Finding the biaxial strain in the (100) plane that gives Ba2LaNbO6 (C2/m) the wanted band gap

Using PBEsol in GPAW, I search for the biaxial strain in the (100) plane at which the band gap of Ba2LaNbO6 (C2/m) equals 3.18 eV, within 0.01 eV. For this question, I am limited to -3, -2, -1 and 0 %.

At −1 % the calculation gives 3.15 eV. This falls short of the target. To learn which way the value moves, I need a second run, and at −2 % I get 3.18 eV. This is within the tolerance, so the search ends here.